Which of 13 crystals of three elements has a minimum direct gap of 3.66 eV, to within 0.20 eV? To answer this, the minimum direct gap is calculated candidate by candidate with PBE+D3, using Quantum ESPRESSO 7.5. Before these calculations, the crystal structures had been relaxed with PBEsol.

Already available for every candidate is the mean atomic mass, listed in the following table.

| candidate | structure | mean atomic mass (u) |
|---|---|---|
| GaAlP2 | R3m | 40 |
| SrCd2As2 | P-3m1 | 92 |
| MgGeAs2 | I-42d | 62 |
| Zn3P2O8 | P2_1/c | 30 |
| Mg2SiO4 | Pnma | 20 |
| Al3Sb2As | P3m1 | 67 |
| AlAgCl4 | P-42c | 46 |
| Cd2TeSe | P3m1 | 108 |
| ZnHgS2 | P3m1 | 83 |
| BaSeO3 | P2_1/m | 53 |
| Mg2SiO4 | spinel | 20 |
| LiAlS2 | R3m | 25 |
| CdZnS2 | P3m1 | 60 |

Since earlier results for crystals of three elements show a smaller minimum direct gap mostly accompanying a higher mean atomic mass, this relation serves as a guide in the search.

As the first candidate we take Mg2SiO4 (spinel). Its minimum direct gap comes out at 5.08 eV.

Because the last result is too high, we move to AlAgCl4, whose mean atomic mass of 46 u is higher. The calculation yields 3.69 eV.

With this value inside the tolerance, the crystal sought has been found, and the search ends after two runs.